Which of 10 crystals of two elements has a maximum zone-centre phonon frequency without LO shift of 641 cm⁻¹, within 20 cm⁻¹? We calculate the maximum zone-centre phonon frequency without LO shift for one candidate at a time with CHGNet 0.3.0 in the chgnet package. Earlier calculations give the volume per atom of each candidate:

```
candidate           volume per atom (Å³)
RbAu (CsCl type)                   37.24
SiGe (P-6m2)                       22.03
HfO2 (P4_2/nmc)                    11.34
YPt2 (cubic Laves)                 19.06
SiC (wurtzite)                     10.51
NbW (Cmmm)                         17.10
Al3Pt2 (P-3m1)                     16.30
Mo2C (Pbcn)                        12.61
WAs2 (C2/m)                        17.46
TiCl2 (fluorite)                   19.77
```

Earlier results for crystals of two elements link the two properties: a larger volume per atom usually means a lower maximum zone-centre phonon frequency without LO shift. We use this to choose.

The first candidate is RbAu. Its maximum zone-centre phonon frequency without LO shift comes out as 51 cm⁻¹. The value is too low. Next comes Al3Pt2, whose volume per atom is smaller, at 16.30 Å³. It gives 282 cm⁻¹. This lies below the target. We move to a smaller volume per atom and pick SiC (10.51 Å³). It gives 665 cm⁻¹. With a straight line through the last two results, we expect the target near a volume per atom of 10.87 Å³. We take HfO2 (11.34 Å³) and get 654 cm⁻¹. That matches the target of 641 cm⁻¹. The search ends here.